Using VASP with PBEsol, we search for the biaxial strain in the (0001) plane at which Zn5CoO6 (P3m1) has a volume per atom of 11.875 Å³, to within 0.020 Å³. Runs can be done at -1, 0, +1 and +2 %, but not at any setting in between or beyond.

We start at +2 % and get 11.982 Å³.
The current result is too high. Given that stretching a crystal usually gives it more volume, the setting 0 % is the sensible next step, and it yields 11.763 Å³.
A straight line through the last two runs reaches the target at about +1.0 %. The nearest available setting is +1 %, which gives 11.876 Å³.
This run at +1 %, with 11.876 Å³, is close enough to 11.875 Å³, and the search ends here after three runs.